Among 11 crystals of three elements, the search is for one with a maximum zone-centre phonon frequency without LO shift of 358.4 cm⁻¹ within 30.0 cm⁻¹, using PBE calculations in SIESTA 5.4.2, one candidate at a time. From earlier calculations, the mean nearest-neighbour distances of the candidates are as follows.

| candidate | mean nearest-neighbour distance (Å) |
|---|---|
| LiTaO3 (R3c) | 1.950 |
| ZnCdO2 (P3m1) | 2.048 |
| LaAlH6 (R-3m) | 1.831 |
| WMoO6 (P4/nmm) | 1.824 |
| MgHgS2 (P4/mmm) | 2.728 |
| TaSiC2 (R3m) | 1.977 |
| Cu3BiP (Pmm2) | 2.439 |
| TiRu2Mo (P4/mmm) | 2.652 |
| BaZrO3 (cubic perovskite) | 2.293 |
| CaMgSi (Pnma) | 2.870 |
| Li2LaGa (Heusler) | 2.995 |

For crystals of three elements, earlier results point to a link: a larger mean nearest-neighbour distance usually comes with a lower maximum zone-centre phonon frequency without LO shift. The search uses this as a guide.

1. The first candidate is TiRu2Mo, with a maximum zone-centre phonon frequency without LO shift of 278.7 cm⁻¹.
2. Since the result is below the target, the next candidate has a smaller mean nearest-neighbour distance. The choice is BaZrO3 (2.293 Å), which gives 478.7 cm⁻¹.
3. A straight line through the last two results puts the target at a mean nearest-neighbour distance of about 2.509 Å. Of those left, Cu3BiP comes nearest (2.439 Å), and it gives 350.3 cm⁻¹.

Here the search stops, since this crystal meets the target within the tolerance.